The question is which biaxial strain in the (0001) plane gives SiGe5 (P3m1) a maximum zone-centre phonon frequency without LO shift of 398 cm⁻¹, with a tolerance of 1 cm⁻¹. Runs with PBEsol in GPAW settle it. Our calculations admit no settings other than -2, -1, 0, +1 and +2 %.

The search opens with a run at 0 %. It yields 392 cm⁻¹. The result lies below the target. Since a single run does not show the direction, we try -1 % next and obtain 398 cm⁻¹. The result is close enough to the target of 398 cm⁻¹, so no further run is needed.